The aim is to find the biaxial strain in the (0001) plane that brings the density of MoN (NiAs type) to 8.79 g/cm³, to within 0.01 g/cm³. Each run is a calculation with PBE in the unnamed code. Calculations are available only at 0, +0.75, +1.5 and +2.25 %.

A first run at 0 % yields 9.08 g/cm³. The value found up to this point is too high. Stretching a crystal usually lowers its density, so the search moves to +0.75 %, where the result is 8.98 g/cm³. By a linear estimate from the last two runs, the target lies at about +2.18 %. The closest setting that can be used is +2.25 %, and it gives 8.79 g/cm³. Since the value is now within the tolerance, no further runs are needed. The search took three runs in all.